### IrRu (WC type): lattice parameter c controlled by share of Ru replaced by Fe

A series of PBEsol calculations with VASP 6.6.1 was used to identify the share of Ru replaced by Fe at which the lattice parameter c of IrRu (WC type) comes to 4.319 Å, within 0.001 Å. Calculations are available only at the following settings: 0, 5.56, 8.33 and 12.5 %.

At 8.33 %, the calculation gives 4.297 Å. This is too low, and since the direction of change is not yet known, a second run was made at 0 %. It gives 4.319 Å. The result is within the tolerance, so no further runs were required.